We look for a crystal with a bulk modulus of 58.3 GPa within 8.0 GPa among 9 crystals of space group I4/mmm. Each candidate gets its own LDA calculation in the unnamed plane-wave code. Earlier calculations give the mean nearest-neighbour distance of each candidate, as the following table lists.

| candidate | mean nearest-neighbour distance (Å) |
|---|---|
| SiGe2SnPb8 | 3.0154 |
| Cr2Pd5Pt | 2.6850 |
| AlFe7 | 2.3735 |
| WSi2 | 2.5777 |
| Nb2VB3 | 2.1785 |
| Mg8SiGe2Sn | 2.7366 |
| Sn2Pb2Se3S | 2.9352 |
| KNaGa3 | 2.7619 |
| Ba2SrCaTi4O12 | 2.0866 |

We let earlier results guide the choice: for crystals of space group I4/mmm, the bulk modulus is mostly lower where the mean nearest-neighbour distance is larger.

1. The search begins with Ba2SrCaTi4O12 and obtains 198.8 GPa.
2. That is too high, so we take a crystal with a larger mean nearest-neighbour distance: WSi2, with 2.5777 Å. It gives 239.2 GPa.
3. This result for WSi2 departs from the target despite its mean nearest-neighbour distance, so the rule of thumb has limits. The search goes on. Since the value is too high, we choose SiGe2SnPb8, with a larger mean nearest-neighbour distance of 3.0154 Å, and obtain 48.9 GPa.
4. A linear estimate from the last two results suggests a mean nearest-neighbour distance of roughly 2.9938 Å. The closest remaining candidate is Sn2Pb2Se3S (2.9352 Å), which yields 60.4 GPa.

This meets the target 58.3 GPa, so this crystal is the one we look for. The search ends after four runs.